Dependence of the lattice parameter b of HfTiMo2Si4 (Pmm2) on the pressure

I looked for the pressure at which the lattice parameter b of HfTiMo2Si4 (Pmm2) reaches 7.803 Å, within 0.001 Å, by calculating it with PET-OMat-S in UPET 0.3.1. Only 0, 1.5, 3, 4.5 and 6 GPa can be used as settings.

The first run, at 0 GPa, gives 7.798 Å. The value from the first run, taken at an end of the range, was too low. The settings left to try all lie on the same side of it. Of these, 1.5 GPa is next, with a result of 7.799 Å. Drawing a straight line through the two most recent results puts the target at roughly 7.5 GPa. The nearest setting I can use is 6 GPa. It gives 7.822 Å. Since the results at 1.5 GPa and 6 GPa bracket the target, the next run was at 4.5 GPa, between the two. It yields 7.812 Å. A straight line through the last two runs reaches the target at about 3.1 GPa. The nearest available setting is 3 GPa, which gives 7.803 Å. That is close enough to the target of 7.803 Å, and no further runs were needed.

For reference, all of these runs are collected in the following table in the order I made them.

```
pressure (GPa),b (Å)
0,7.798
1.5,7.799
6,7.822
4.5,7.812
3,7.803
```